**Finding the biaxial strain in the (10-10) plane that gives TaWN2 (P-6m2) a wanted Fermi velocity**

Our aim is to tune the biaxial strain in the (10-10) plane until the Fermi velocity of TaWN2 (P-6m2) equals 5.654 ×10⁵ m/s within 0.008 ×10⁵ m/s, with every step computed using PBEsol in VASP. In answering it, we can draw only on calculations at -2.25, -1.5, -0.75 and 0 %, the settings at which runs are possible.

Starting at 0 %, we obtain 5.826 ×10⁵ m/s.

With the first setting at the end of the range giving a value that is too high, there is only one direction left in which to look. The search therefore continues with −1.5 %, which yields 5.713 ×10⁵ m/s.

A straight line through the last two runs reaches the target at about −2.28 %. The nearest available setting is −2.25 %, and there the result is 5.658 ×10⁵ m/s.

This lies within the tolerance of the target, so the search ends here.

The runs described above are gathered in the table that follows, arranged in the order in which they were performed.

<table>
<tr><th>strain (%)</th><th>mean Fermi velocity (×10⁵ m/s)</th></tr>
<tr><td>0</td><td>5.826</td></tr>
<tr><td>−1.5</td><td>5.713</td></tr>
<tr><td>−2.25</td><td>5.658</td></tr>
</table>